## Searching over the biaxial strain in the (0001) plane for a target density in GaBPN (P3m1)

For GaBPN (P3m1), which biaxial strain in the (0001) plane gives a density of 4.203 g/cm³, to within 0.020 g/cm³? Calculations with PBEsol, run in ABINIT, will tell us. Calculations can only be run at the following settings: -3, -1.5, 0, +1.5 and +3 %.

The first run, at 0 %, gives 4.440 g/cm³. The current value is too high, and stretching a crystal usually lowers its density. This points towards +1.5 %, where the result is 4.324 g/cm³. A straight line through the last two runs reaches the target at about +3.1 %. The nearest available setting is +3 %, which gives 4.213 g/cm³. This result is close enough to the target, so no further runs are needed.

All of the runs mentioned in this section are set out in the table below, in order of when they were carried out.

| strain (%) | density (g/cm³) |
|---|---|
| 0 | 4.440 |
| 1.5 | 4.324 |
| 3 | 4.213 |